Calculations with PBEsol+D3 in SIESTA are used to find the biaxial strain in the (001) plane at which the band gap of KLaSn2O6 (I-42m) comes to 1.67 eV, within 0.01 eV. Runs are possible at -2.25, -1.5, -0.75 and 0 % and at no other settings.

A first run was made at 0 %, giving 1.38 eV. As the value from the first run, made at the edge of the available settings, was too low, only settings on one side are left to be considered. The run with -1.5 % gives 1.57 eV. The linear estimate based on the last two runs is about -2.29 %. Since -2.25 % is the nearest available setting, it was chosen, giving 1.67 eV. As the target is reached within the tolerance, the search is stopped. Three runs were made in all.